## Progress report: strain along [0001] under uniaxial stress and the volume per atom of CoNi3Si4 (R3)

I am looking for the strain along [0001] under uniaxial stress at which the volume per atom of CoNi3Si4 (R3) comes to 10.862 Å³ (within 0.006 Å³), using r2SCAN in the unnamed plane-wave code. For this question I am limited to the settings -1, 0, +1 and +2 %, and I cannot place runs between them.

I started at +1 %, which gives 10.938 Å³. The value so far was too high. Since stretching a crystal usually gives it more volume, I moved to 0 %, on the side this points to, and obtained 10.898 Å³. Fitting a line to the last two runs puts the target at about -0.9 %, so I went to -1 % as the nearest setting. It gives 10.859 Å³. This result lies within the tolerance, and I ended the search at this point.